Finding a crystal with a given formation energy among crystals that contain strontium

Our goal is a crystal with a formation energy of -2.8309 eV/atom, allowing 0.0800 eV/atom either way. There are 12 crystals that contain strontium to choose from, and each calculation, done with SevenNet-0 in SevenNet, covers one of them.

Each candidate's mean atomic mass is known in advance and listed here.

| candidate | structure | mean atomic mass (u) |
|---|---|---|
| Sr2ZrSnS6 | P-3m1 | 57.8 |
| Ba3SrTa2O9 | P-3m1 | 67.0 |
| SrGeTeSe6 | P312 | 84.6 |
| Sr2GeTe3 | P-3m1 | 105.1 |
| Sr2HfSnO6 | Fm-3m | 56.8 |
| SrCaMg2O8 | P-1 | 25.4 |
| Sr4GeSnO8 | C2/m | 47.8 |
| Sr2ZrNbO6 | C2/m | 45.5 |
| SrCaTi2O6 | P4mm | 31.9 |
| SrCaTi2O6 | Imm2 | 31.9 |
| BaSrZrO4 | Cmcm | 54.3 |
| Ba3SrNb2O9 | P-3m1 | 55.3 |

To choose the next candidate, we use a trend from earlier results for crystals that contain strontium: where the mean atomic mass is higher, the formation energy is mostly higher too.

1. First up is BaSrZrO4, with a result of -3.0787 eV/atom.
2. This is too low, so a crystal with a higher mean atomic mass is chosen next: Sr2ZrSnS6, with a mean atomic mass of 57.8 u. It gives -1.2957 eV/atom.
3. Since the result exceeds the target, the next candidate has a lower mean atomic mass. This is Ba3SrNb2O9 (55.3 u), which gives -2.8812 eV/atom.

This crystal meets the target, and we have found it after three runs.